### Matching a required band gap within a set of crystals that contain tin

Calculations with PW91 in SIESTA were run one candidate at a time to find which of 13 crystals that contain tin gives a band gap of 2.57 eV within 0.10 eV. Before these calculations, all structures were relaxed with PBEsol. For all candidates, the mean atomic mass was available beforehand, as listed below.

| candidate | mean atomic mass (u) |
|---|---|
| Si3GeSn2 (Imm2) | 65.72 |
| Si5Sn3 (Amm2) | 62.07 |
| GeSn3O8 (Pmm2) | 46.40 |
| Sr2NbSnO6 (P4/m) | 48.29 |
| ZrSnO4 (I4_1/a) | 45.66 |
| Zr3SnO8 (R-3) | 43.36 |
| Hf2NiPtSn2 (R3m) | 141.36 |
| RuSnPb2O6 (P4/mmm) | 73.02 |
| Cu2AgSn (Pmmn) | 88.42 |
| SnSiO4 (C222_1) | 35.13 |
| SiSnC2 (P3m1) | 42.70 |
| Sr2TiSnO6 (P4/m) | 43.78 |
| WSnO5 (Amm2) | 54.65 |

The candidates were ordered using a trend found in earlier results for crystals that contain tin: those with a higher mean atomic mass mostly had a smaller band gap.

SnSiO4 was calculated first. Its band gap came out at 3.01 eV.

With the result too high, the search moved to a higher mean atomic mass: Sr2TiSnO6 (43.78 u), which gave 2.53 eV.

The requirement was met, and no further crystals were examined.